Which of 11 crystals of space group Pmc2_1 that contain silicon has a density of 7.746 g/cm³, to within 0.200 g/cm³? To answer this, the density is calculated for individual candidates in turn, using PBE in the unnamed plane-wave code. The table below lists the known mean atomic mass for each candidate.

```
candidate,mean atomic mass (u)
Pd2SiGe,78.39
PdPtSi2,89.42
YNbSi2,59.50
NiPtSi2,77.49
Ni3PdSi4,49.35
NiPtSiGe,88.62
TiPtSi2,74.78
Pt2SiSn,134.24
TiPt2Si,116.53
NbWSi2,83.23
Ni3PtSi4,60.44
```

For crystals of space group Pmc2_1 that contain silicon, earlier results indicate that the density is mostly higher where the mean atomic mass is higher. This trend is used to select the next candidate. The initial candidate is NiPtSi2, which gives 9.344 g/cm³. With the result too high, a candidate with a lower mean atomic mass is selected, namely YNbSi2 at 59.50 u. It yields 5.447 g/cm³. The linear estimate based on the last two results corresponds to a mean atomic mass of approximately 70.11 u. The next candidate is therefore TiPtSi2, with 74.78 u, which gives 8.293 g/cm³. Since the result exceeds the target, the next candidate should have a lower mean atomic mass. This is Ni3PtSi4 (60.44 u), which gives 7.695 g/cm³. This is the crystal in question, and no further candidates are examined.